# Finding the biaxial strain in the (001) plane that gives Hf2Nb2CN3 (Pm) a chosen volume per atom

For Hf2Nb2CN3 (Pm), the aim is a volume per atom of 11.476 Å³, within 0.020 Å³. The biaxial strain in the (001) plane is varied, and each setting is calculated with PET-OMat-S in UPET. The accessible settings are limited to -0.75, 0, +0.75 and +1.5 %.

Starting at +0.75 %, the calculation returns 11.668 Å³. So far the value is too high. The relevant fact is that stretching a crystal usually gives it more volume. Accordingly, 0 % is tried next. Its result is 11.566 Å³. A straight line through the last two runs reaches the target at about −0.66 %. The nearest available setting is −0.75 %, which gives 11.469 Å³. This meets the target of 11.476 Å³ within the tolerance. Three runs were needed in total.